## Matching a target minimum direct gap in Cd4SiGeO8 (P2/m) through the biaxial strain in the (010) plane

Which biaxial strain in the (010) plane brings the minimum direct gap of Cd4SiGeO8 (P2/m) to 1.784 eV, give or take 0.030 eV? The calculations below, done with G0W0@PBE in VASP, settle it. The crystal structures had been relaxed with HSE06 before these calculations. Settings other than 0, +0.8, +1.6 and +2.4 % could not be run, so only those values are covered.

First try: 0 %, which gives 1.840 eV. With the first run at the end of the range already too high, the search could only move one way. Running +0.8 % gave 1.685 eV. The search ends without a match. Results for 0 % and +0.8 % bracket 1.784 eV, yet both miss the tolerance. Of the two, 0 % is closer (1.840 eV). A linear estimate puts the target at about +0.29 %.